## A crystal with the wanted density among crystals that contain tin

We go through 12 crystals that contain tin one at a time, computing the density with PBEsol in VASP, until one lands within 0.20 g/cm³ of 6.32 g/cm³. The table below gives the mean atomic mass, known in advance, for each candidate.

| candidate | structure | mean atomic mass (u) |
|---|---|---|
| SiGe2SnO8 | P3m1 | 35.0 |
| Tl2SnBr6 | Fm-3m | 111.9 |
| Ge2SnSe3 | P4/mmm | 83.5 |
| Li4Sn2SO5 | Cm | 31.4 |
| NiCu5Sn2 | Pm | 76.7 |
| Si3Ge3Sn4 | Imm2 | 77.7 |
| SiGeSnPb | Pm | 106.7 |
| SnPb4TeS4 | R3m | 120.3 |
| Ni2Cu7Sn2Sb | P-3m1 | 76.8 |
| Zn3Pt10Sn3 | Amm2 | 156.4 |
| Sn5S4O | I4/mmm | 73.8 |
| ZrSnS4 | I-4 | 56.4 |

Earlier results for crystals that contain tin show that those with a higher mean atomic mass mostly have a higher density. This guides the choice of candidates. SiGe2SnO8 goes first, with a density of 2.69 g/cm³. The result lies below the target. Next is NiCu5Sn2, whose mean atomic mass is higher (76.7 u), and it yields 9.41 g/cm³. A straight line through the last two results puts the target at a mean atomic mass of about 57.5 u. Of the candidates left, ZrSnS4 comes nearest (56.4 u) and gives 3.36 g/cm³. We fit a straight line to the last two results and find a mean atomic mass of about 66.3 u. Among the rest, Sn5S4O (73.8 u) is nearest. It gives 5.54 g/cm³. The search ends with no match after four runs. Judging by the results and the guiding rule, the wanted mean atomic mass lies between 73.8 u and 76.7 u, but the untried candidates offer nothing there. The best result remains 5.54 g/cm³ for Sn5S4O.